I search for the shear strain between [001] and [110] that brings the band gap of CdTe (zinc blende) to 1.69 eV ± 0.01 eV, calculating with B3LYP in PySCF 2.15.1. I used structures that had already been relaxed with HSE06. The settings I can compute are limited to 0, +1.5, +3 and +4.5 %.

I start at +1.5 % and obtain 1.73 eV.

The value is above the target. To find the direction, I run a second point at +3 %, which gives 1.69 eV.

This result lies within the tolerance of the target, and I stop after two runs.